Which of 14 crystals of space group I4/mmm that contain lead has a volume per atom of 27.6 Å³, within 0.6 Å³? Candidates are calculated one at a time with PET-OMat-S in UPET.

The mean atomic mass of each candidate is already known:

| candidate | mean atomic mass (u) |
|---|---|
| GdRu2Pb2 | 154.8 |
| LuPb2 | 196.5 |
| CaMnPb2 | 127.4 |
| Pb3TeSe2 | 151.2 |
| CaMn2Pb2 | 112.9 |
| Tl2CuPb2O6 | 89.3 |
| Pb3Te2S | 151.5 |
| Cu2PbS2 | 79.7 |
| Sn4PbS5 | 84.2 |
| Pb4TeSe2S | 143.3 |
| Hf2Pb3S7 | 100.2 |
| SnPb2Se3 | 128.3 |
| LaMnPb2 | 152.1 |
| Ti2Pb3S7 | 78.5 |

Within crystals of space group I4/mmm that contain lead, candidates with a higher mean atomic mass have mostly shown a larger volume per atom in earlier results, which directs the selection. The search starts with Sn4PbS5, whose volume per atom comes out as 25.4 Å³. This is too low, so the next candidate has a higher mean atomic mass: Hf2Pb3S7, with 100.2 u. It gives 25.1 Å³. For Hf2Pb3S7, the result moved the wrong way despite its mean atomic mass, so the rule of thumb is not exact. The search goes on. To raise the result, CaMn2Pb2 is tried, with a higher mean atomic mass of 112.9 u. It gives 25.3 Å³. Next, with a higher mean atomic mass: SnPb2Se3 (128.3 u), giving 29.3 Å³. The last two results give a linear estimate of about 121.8 u for the mean atomic mass, so CaMnPb2, at 127.4 u, is next. It gives 27.3 Å³. This crystal is the match, found after five runs.